Search over pressure for Li3Sb (Fm-3m): the lattice parameter a should come to 6.363 Å within 0.020 Å. Calculations: PET-MAD-S 1.6, UPET 0.3.1. Calculations can be done at 0, 3, 6 and 9 GPa only.

Run 1 at 9 GPa yields 6.126 Å.

So far the result is too low. Because pressure usually shortens the lattice parameters, the search moves to 3 GPa. The result there is 6.357 Å.

This is within the tolerance, so the search ends.